## Matching a target maximum zone-centre phonon frequency without LO shift within crystals of space group P-6m2

Among 15 crystals of space group P-6m2, we look for a maximum zone-centre phonon frequency without LO shift of 349.7 cm⁻¹ within 20.0 cm⁻¹, running PBEsol calculations in the unnamed code for one candidate at a time.

The candidates and their bulk moduli, known from earlier calculations, appear in the table.

```json
[
  {"candidate": "TiTa2CN2", "bulk modulus (GPa)": 311},
  {"candidate": "TiCo6Mo", "bulk modulus (GPa)": 269},
  {"candidate": "VMo3N4", "bulk modulus (GPa)": 374},
  {"candidate": "ZrHfNb2N4", "bulk modulus (GPa)": 302},
  {"candidate": "HfTaNb2N4", "bulk modulus (GPa)": 329},
  {"candidate": "TaNi6Si4", "bulk modulus (GPa)": 219},
  {"candidate": "RbGe2AsBr2", "bulk modulus (GPa)": 36},
  {"candidate": "Zr2HfNbN4", "bulk modulus (GPa)": 284},
  {"candidate": "VRuGe", "bulk modulus (GPa)": 222},
  {"candidate": "Sr2NiCuP2", "bulk modulus (GPa)": 81},
  {"candidate": "MgBe3", "bulk modulus (GPa)": 80},
  {"candidate": "TiAl2Cu", "bulk modulus (GPa)": 118},
  {"candidate": "Ca3SiTe", "bulk modulus (GPa)": 37},
  {"candidate": "AlGaIn2O6", "bulk modulus (GPa)": 191},
  {"candidate": "TaW2C3", "bulk modulus (GPa)": 371}
]
```

The search relies on earlier results for crystals of space group P-6m2, in which a higher bulk modulus mostly comes with a higher maximum zone-centre phonon frequency without LO shift. We start with ZrHfNb2N4, which gives 647.8 cm⁻¹. The result is too high, so we move to a crystal with a lower bulk modulus: Sr2NiCuP2, with 81 GPa. It gives 310.6 cm⁻¹. The linear estimate through the last two points is a bulk modulus of 107 GPa. The nearest candidate still open is TiAl2Cu, with 118 GPa. The result is 338.8 cm⁻¹. The result identifies this crystal as the one sought, which completes the search.